# How the pressure can be chosen to give H8C13 (P-1) a required lattice parameter b

Here the aim is to adjust the pressure until the lattice parameter b of H8C13 (P-1) comes within 0.0090 Å of 6.9439 Å. Each run is a calculation with r2SCAN+D3(BJ) in the unnamed code. It should be kept in mind that runs are possible at 0.5, 1, 1.5 and 2 GPa and at no other settings.

To begin with, we try 2 GPa, and the result is 6.8249 Å. Our result is too low, and we use what is known to decide the next step. As pressure usually shortens the lattice parameters, the appropriate setting is 1.5 GPa. With it we obtain 6.8796 Å. Assuming a straight line through the two most recent points, we expect the target at about 0.91 GPa. The run at 1 GPa, the nearest available setting, gives 6.9404 Å. The value agrees with the target of 6.9439 Å within the tolerance, which concludes the search after three runs.

To close this part, the runs are shown once more in a single table, in the order in which they were done.

| pressure (GPa) | b (Å) |
|---|---|
| 2 | 6.8249 |
| 1.5 | 6.8796 |
| 1 | 6.9404 |